**Search over pressure for a target volume per atom of BaV2PbSe6 (P-6m2)**

The aim is to find the pressure at which BaV2PbSe6 (P-6m2) has a volume per atom of 23.7 Å³, within 0.1 Å³. Each run is a PET-OMat-S calculation in UPET. No settings other than 0, 2, 4 and 6 GPa can be run.

Run 1, at 0 GPa: 24.8 Å³. Value too high. The correction follows from the fact that pressure lowers the volume per atom, so 4 GPa is run next and gives 23.0 Å³. From the last two runs, a linear estimate gives roughly 2.4 GPa. The closest setting that can be used is 2 GPa. It yields 23.8 Å³. This matches the target within tolerance. Three runs in total.